Determination of the share of O replaced by S at which ZnO (wurtzite) attains a target lattice parameter c

The share of O replaced by S at which the lattice parameter c of ZnO (wurtzite) reaches 5.9440 Å, within 0.0500 Å, was sought by calculations at the PBEsol level with the unnamed plane-wave code. For this search, computations are limited to the settings 0, 12.5, 50, 75 and 100 %.

The starting point was 50 %, for which 5.7153 Å was found. The first value lies below the target. To establish which way to proceed, a second run was carried out at 0 %. The result was 5.2144 Å. According to a straight line through the last two runs, the target lies at about 73 %. The closest setting available, 75 %, gave 5.9564 Å. The tolerance is met, and the search is concluded with three runs in total.